Finding the biaxial strain in the (10-10) plane that gives Si4GeSnC4 (P3m1) a chosen strain normal to the plane

For Si4GeSnC4 (P3m1), a strain normal to the plane of -0.52 % is targeted, with a tolerance of 0.10 %. The biaxial strain in the (10-10) plane is varied, and each setting is calculated with r2SCAN in VASP. The available runs cover the settings -2, -1, +1 and +2 %. No other setting can be run.

The search begins at -2 %, which gives 1.09 %. The last result was too high. The correction follows from the fact that a crystal that is stretched in a plane usually gets thinner across it. The next run was made at -1 %. This gave 0.50 %.

A straight line through the last two runs reaches the target at about +0.7 %. The nearest available setting is +1 %, which gives -0.54 %. The target was -0.52 %, and this result lies within the tolerance. The search therefore ends.